Calculations with RPBE in SIESTA 5.4.2 were made for one candidate after another, to find among 9 films that contain manganese one with a net spin moment per atom of 1.104 μB within 0.050 μB. The geometries used here came from an earlier relaxation with PBEsol. Earlier calculations had already given the density of states near the Fermi level of every candidate. These values were as follows.

```
candidate      crystal structure   film  DOS within 0.2 eV of the Fermi level (states/eV per atom)
Mn2Fe2Co(100)               C2/m  5.7 Å                                                       1.23
Mn2Sb(100)                P4/nmm  3.9 Å                                                       0.91
MnInNi2(110)             Heusler  6.3 Å                                                       0.65
MnFePdSi(110)              F-43m  8.2 Å                                                       0.64
MnNi2Sn(110)             Heusler  8.4 Å                                                       0.61
Mn2FeSn(100)                Ama2  6.3 Å                                                       0.93
Mn2Fe3(001)                 Fmmm  9.9 Å                                                       1.34
Mn2CdSi(110)              P4/mmm  3.9 Å                                                       0.72
Mn3Sn(0001)             P6_3/mmc  4.2 Å                                                       1.19
```

Among films that contain manganese, a higher density of states near the Fermi level had mostly gone with a larger net spin moment per atom in earlier results, and the candidates were chosen accordingly.

Mn2CdSi(110) was calculated first and gave 1.629 μB. The result exceeded the target, and MnNi2Sn(110), whose density of states near the Fermi level was 0.61 states/eV per atom, was chosen for its lower density of states near the Fermi level. It gave 1.085 μB. This crystal met the tolerance, and the search stopped after two runs.